## Search over pressure for a target lattice parameter c of Ga3InSb4 (Amm2)

Task: find the pressure at which Ga3InSb4 (Amm2) has a lattice parameter c of 12.52 Å ± 0.02 Å, using PBE in the unnamed code. You can run the calculation at 0, 1, 2 and 4 GPa, but at no other setting.

The first run, at 4 GPa, gives 12.32 Å. So far the result is too low, and pressure usually shortens the lattice parameters. The search therefore moves to 2 GPa and obtains 12.47 Å. A straight line through the last two runs reaches the target near 1.3 GPa. The nearest available setting is 1 GPa, which gives 12.55 Å. Between the neighbouring settings 1 GPa and 2 GPa the result passes 12.52 Å, yet both miss the tolerance. The nearer is 1 GPa at 12.55 Å, and interpolating between them gives roughly 1.4 GPa.